Question: at which biaxial strain in the (0001) plane does the c-axis lattice thermal conductivity at 300 K of NaCoO2 (R-3m) reach 18.6 W/(m K), within 0.3 W/(m K)? Calculations with PET-MAD-S 1.6+D3(BJ) in UPET 0.3.1 answer it. Only the following settings are available: -2, -1, 0, +1 and +2 %.

Start at 0 %. Result: 15.9 W/(m K). This is too low. One run does not show the direction. A second run at −2 % gives 18.7 W/(m K). This lies within the tolerance. The search ends. The runs, interpolated, place exactly 18.6 W/(m K) near −1.93 %.